You wanted to know what share of Se replaced by Te brings the bulk modulus of CaSe (rock salt) to 48.3 GPa, give or take 0.6 GPa. I ran PBEsol calculations in Quantum ESPRESSO 7.5 to find out. I should mention that I'm limited to 0, 25, 50, 75 and 100 %, and runs at any other setting aren't possible.

A first calculation at 50 % came out at 45.3 GPa. This falls short of the target. With only one point it is unclear in which direction to move, so the next run was at 0 %, which gave 52.2 GPa. Drawing a straight line through the last two results gives about 28 % for the target. The closest setting I could use was 25 %, and there the result was 48.4 GPa. That falls within the tolerance, so no further runs were needed.